Using PBE in VASP 6.6.1, we calculate the minimum optical phonon frequency of 9 crystals with the half-Heusler structure one at a time until one comes to 199.2 cm⁻¹, within 4.0 cm⁻¹.

For each candidate, the mean nearest-neighbour distance is available from previous calculations and is listed below.

```
candidate  mean nearest-neighbour distance (Å)
NbCoSb                                    2.58
YRuBi                                     2.89
ZrCoSb                                    2.64
AlNiCu                                    2.42
ZrCoAs                                    2.53
ZrCoBi                                    2.69
ZrCoP                                     2.47
AlInPd                                    2.70
CeSO                                      2.64
```

Within crystals with the half-Heusler structure, earlier results show the mean nearest-neighbour distances and minimum optical phonon frequencies mostly moving in opposite directions, with a larger mean nearest-neighbour distance usually meaning a lower minimum optical phonon frequency. This is what guides our choice.

For the first candidate, AlInPd, the calculation gives 163.7 cm⁻¹. The result is below the target, so we pick a crystal with a smaller mean nearest-neighbour distance. ZrCoSb, at 2.64 Å, gives 198.5 cm⁻¹. This is the crystal we were looking for, and the search ends here.